### Locating a prescribed density of states near the Fermi level among crystals that contain cobalt

A search was undertaken among 15 crystals that contain cobalt for a density of states near the Fermi level of 1.01 states/eV per atom, within 0.03 states/eV per atom. Candidates are treated individually, with revPBE in SIESTA. The structures used here were relaxed beforehand with PBE.

The search can draw on the mean atomic mass, which is known for each candidate and listed below.

| candidate | structure | mean atomic mass (u) |
|---|---|---|
| Co3Rh | Cmmm | 69.9 |
| CoNiSiGe | P2_1 | 54.6 |
| YCo3B2 | P6/mmm | 47.9 |
| FeCo2NiB4 | Pm | 34.5 |
| FeCo3 | Cu3Au type | 58.2 |
| MnCoPd2 | Cm | 81.7 |
| CaCo2P2 | I4/mmm | 44.0 |
| Co2Ru4WMo | P-6m2 | 100.2 |
| TiCoNiSi3 | R3m | 41.6 |
| ZnCo3N | Pm-3m | 51.2 |
| Sc2Co2N3Cl3 | P-6m2 | 35.6 |
| YNbZnCo | Amm2 | 76.5 |
| CoAg | R-3m | 83.4 |
| Co2PtSi6 | Immm | 53.5 |
| CoNiRuSi6 | P3m1 | 43.0 |

For crystals that contain cobalt, a higher mean atomic mass has mostly been accompanied by a higher density of states near the Fermi level in earlier results. This relation is used to direct the search. The search started from Co3Rh, for which the calculated density of states near the Fermi level is 1.28 states/eV per atom. As the value is too high, the search moved to a lower mean atomic mass, taking Co2PtSi6 (53.5 u). The outcome was 0.30 states/eV per atom. From a linear estimate through the last two points, a mean atomic mass of about 65.4 u is expected to meet the target. FeCo3, with 58.2 u, lies closest, and it gave 1.01 states/eV per atom. This crystal is therefore the one sought, and the search is concluded after three runs.